### On the choice of biaxial strain in the (010) plane that gives Ni3PtSi3Ge (Pm) a desired density

Calculations with PBEsol in VASP are used to determine the biaxial strain in the (010) plane at which Ni3PtSi3Ge (Pm) attains a density of 8.417 g/cm³, to within 0.020 g/cm³. Runs are possible at no settings other than 0, +1.5, +3 and +4.5 %, so the question can be answered only to within the spacing of this set.

At 0 %, the starting point, the result is 8.460 g/cm³. It is known that stretching a crystal usually lowers its density. With the current value too high, this fixes the side on which the search must continue, and the run with +3 % returned 8.334 g/cm³. Drawing a straight line through the last two points, one expects the target near +1.0 %. The run at +1.5 %, the nearest setting to this, yields 8.377 g/cm³. The search ends without a setting that meets the tolerance. The neighbouring settings 0 % and +1.5 % give results on either side of 8.417 g/cm³, but neither lies close enough to it. The nearer of the two is +1.5 %, with 8.377 g/cm³, and a straight line between the two results reaches 8.417 g/cm³ at about +0.8 %.